Search over thickness of a film with (11-20) faces for a set electron affinity of MgZnO2 (P3m1)

The question is which thickness of a film with (11-20) faces brings the electron affinity of MgZnO2 (P3m1) to 3.84 eV, within 0.01 eV. Calculations with PBEsol in GPAW 26.7.0 answer it. The geometries are PBE-relaxed. The available settings are 4.9, 6.6, 8.2 and 9.9 Å. No others can be run.

The search starts at 6.6 Å. The result is 3.77 eV.

The value is too low, and one run gives no direction. So the next run is at 9.9 Å. It gives 3.91 eV.

The target lies between the results at 6.6 Å and 9.9 Å. The next run is at 8.2 Å, between the two. It gives 3.84 eV.

The result lies within the tolerance. No further runs are needed.